At what thickness of a film with (11-20) faces does KBrO3 (R3m) have an ionisation energy of 6.457 eV, within 0.009 eV? WC runs in GPAW 26.7.0 are used to find out. The crystal structures were relaxed beforehand with PBEsol. Runs are possible only at 5.9, 8.9, 11.8 and 14.8 Å.

Starting at 8.9 Å yields 6.575 eV. Above target. A second run at 5.9 Å is needed to see the direction, and it gives 6.638 eV.

Moving that way was a mistake. A run at 11.8 Å, on the other side, yields 6.521 eV. Going the same way, the search continues at 14.8 Å. Result: 6.459 eV. Here the search ends, since the result is within the tolerance.